Find the pressure at which AlBN2 (P-6m2) has an electronic permittivity of 4.95, within 0.04. The runs use LDA in Quantum ESPRESSO. Structures: relaxed with PBE+D3(BJ) before the calculations reported here. We may compute the crystal at 0, 1, 2 and 4 GPa and at no other setting.

We begin at 0 GPa and obtain 4.51. An end setting was used first and its value is too low. Only one side is left to search, and 1 GPa comes next, with 4.74. By a straight line through the last two runs, the target lies at about 1.9 GPa. Running 2 GPa, the closest available, yields 4.94. This lies within the tolerance, so the search ends after three runs.